# Biaxial strain in the (001) plane as a handle on the density of Li2PbAsN (P4/mmm)

At which biaxial strain in the (001) plane does the density of Li2PbAsN (P4/mmm) come to 6.41 g/cm³, within 0.01 g/cm³? Calculations with MACE-MPA-0 in MACE 0.3.16 answer this. Runs can only be set up at the following settings: -1, -0.5, 0, +0.5 and +1 %.

Starting at 0 %, the result is 6.32 g/cm³.

So far the result is too low, and it is known that stretching a crystal usually lowers its density. The search therefore continues with -0.5 % and obtains 6.36 g/cm³.

Drawing a straight line through the last two results gives an estimate of about -1.12 %. We run at -1 %, the nearest available setting, and get 6.41 g/cm³.

Since this is within the tolerance, no further runs are needed. In total the search took three runs.